# Finding the pressure that gives KNaTa2S6 (P4/mmm) a target density

For KNaTa2S6 (P4/mmm), I searched for the pressure that brings the density to 4.86 g/cm³ ± 0.03 g/cm³. All runs used r2SCAN+D3(BJ) in the unnamed code. My runs are restricted to a fixed set of settings, namely 0, 2, 4 and 8 GPa.

The first run, at 0 GPa, gave 4.61 g/cm³. At this point the result is too low. I know that pressure raises the density, so the next setting to try is 4 GPa. It gave 4.80 g/cm³. The last step went the right way but not far enough, so I ran 8 GPa next. It gave 4.97 g/cm³. I found no setting that gives 4.86 g/cm³ within the tolerance. The settings 4 GPa and 8 GPa are adjacent, and their results lie on either side of the target without reaching it. Of the two, 4 GPa comes closest with 4.80 g/cm³. Interpolating linearly, the target would be reached at about 5.4 GPa.